Which of 12 crystals that contain tungsten has a density of states near the Fermi level of 0.877 states/eV per atom, within 0.030 states/eV per atom? To find out, I calculated the density of states near the Fermi level of the candidates one at a time with WC in GPAW 26.7.0.

From earlier calculations, the volume per atom of every candidate is already known. The values are as follows.

| candidate | structure | volume per atom (Å³) |
|---|---|---|
| TaWSi2Ge2 | Cmmm | 14.730 |
| Ta4W5 | P-3m1 | 16.504 |
| NbW | Cmmm | 16.502 |
| HfWC2 | P-6m2 | 13.047 |
| TaW2Mo | Pmmm | 16.082 |
| Ti2NiW | P4/mmm | 14.436 |
| WSi2 | I4/mmm | 13.473 |
| GaPt2W | Heusler | 15.432 |
| TiTaW2 | Pmmm | 16.152 |
| NbW | R-3m | 17.022 |
| WSe3 | ReO3 type | 29.372 |
| WSiC2 | P3m1 | 11.564 |

Among crystals that contain tungsten, a larger volume per atom has mostly gone together with a higher density of states near the Fermi level in earlier results, and this guided the search. The first candidate was TaW2Mo, for which the density of states near the Fermi level came out as 0.410 states/eV per atom. Since this falls short of the target, I turned to a crystal with a larger volume per atom, namely NbW (R-3m) (17.022 Å³), and obtained 0.892 states/eV per atom. This is the crystal I was looking for, so the search ends here.